Here the search runs over crystals, not settings: 12 crystals of space group P-4m2, each calculated in turn with r2SCAN in VASP, until one has a minimum direct gap of 2.67 eV within 0.10 eV. The structures used here come from an earlier relaxation with PBEsol, a different method. Each candidate's mean atomic mass is already available:

| candidate | mean atomic mass (u) |
|---|---|
| ZrHfO4 | 56 |
| AlIn5As6 | 88 |
| AlB3N4 | 14 |
| LaTaO4 | 64 |
| ScZnInC2 | 50 |
| ScTaO4 | 48 |
| ZrHfSe4 | 98 |
| LuTaO4 | 70 |
| NbInO4 | 45 |
| Li12MoTeN8 | 19 |
| Cd2TeSe | 108 |
| YTaO4 | 56 |

For crystals of space group P-4m2, earlier results suggest that the minimum direct gap is mostly smaller when the mean atomic mass is higher. We let this guide the search.

1. Candidate one is AlIn5As6, and its minimum direct gap is 0.45 eV.
2. The result is below the target, so we move to a lower mean atomic mass. The crystal NbInO4, at 45 u, gives 2.70 eV.

This is the crystal we were looking for.